**Finding the share of B replaced by Al that gives BN (wurtzite) a set density**

The density of BN (wurtzite) depends on the share of B replaced by Al. We look for the setting that gives 3.377 g/cm³, within 0.020 g/cm³. Each run uses PBE in the unnamed plane-wave code. Our data set gives results at 0, 16.7, 66.7, 83.3 and 100 % only.

The first run, at 16.7 %, gives 3.434 g/cm³. Too high. To find the direction we need a second point. At 0 % the result is 3.452 g/cm³.

The linear estimate from the last two runs is about 70 %. The nearest setting we can use is 66.7 %. The result is 3.326 g/cm³. The search ends without a match. Results for 16.7 % and 66.7 % bracket the target of 3.377 g/cm³, but both miss the tolerance. We report 66.7 % as the closest, at 3.326 g/cm³. Linear interpolation puts the target near 43 %.